The question here is which biaxial strain in the (0001) plane brings the volume per atom of ZnS (P6_3mc) to 20.214 Å³, within 0.050 Å³. I ran PBE in VASP to find it. The available runs cover -1.6, -0.8, 0, +0.8 and +1.6 % and nothing in between.

At +0.8 % the result is 20.424 Å³. With the value too high, I used what is known from physics: stretching a crystal usually gives it more volume. That pointed me to 0 %, and the run gave 20.195 Å³.

This result meets the target within the tolerance, and two runs were enough. By interpolation between runs, the value would be exactly 20.214 Å³ at about +0.066 %.